The volume per atom of LaYO3 (P3m1) as a function of pressure

To establish the pressure that gives LaYO3 (P3m1) a volume per atom of 13.78 Å³, within 0.04 Å³, a series of PBEsol calculations is run in VASP. Calculations are available only at 0, 2.5, 5, 7.5 and 10 GPa.

A first calculation at 0 GPa yields 14.62 Å³. Pressure lowers the volume per atom, as is known. As the value so far is too high, the search continues with 2.5 GPa, which produces 14.35 Å³. On a linear estimate from the last two points, the target would be met at about 7.8 GPa. A run at 7.5 GPa, the nearest setting available, gives 13.88 Å³. Since the previous step went the right way but fell short, the next setting lies further on, at 10 GPa. It gives 13.66 Å³. The results for 7.5 GPa and 10 GPa, two neighbouring settings, enclose the target of 13.78 Å³, and no setting between them is available. Neither result is within the tolerance. The closer one is 7.5 GPa, with 13.88 Å³, and a straight-line estimate reaches the target at about 8.6 GPa.